Finding the thickness of a film with (100) faces that gives OsSb2 (Pnnm) a chosen mean nearest-neighbour distance

For OsSb2 (Pnnm), we search for the thickness of a film with (100) faces that gives a mean nearest-neighbour distance of 2.58 Å within 0.01 Å. The calculations use r2SCAN in VASP. Only the settings 6, 8.9, 11.9 and 14.9 Å are open to calculation.

At 14.9 Å, the first run yields 2.61 Å. A first result above the target at the outermost setting leaves only one direction open. The search therefore turns to 11.9 Å and finds 2.60 Å. Continuing in the same direction, we calculate at 6 Å and get 2.55 Å. The target falls between the results for 6 Å and 11.9 Å. We calculate at 8.9 Å, which lies in that interval, and obtain 2.58 Å. The result of 2.58 Å at 8.9 Å satisfies the target, and we end the search after four runs.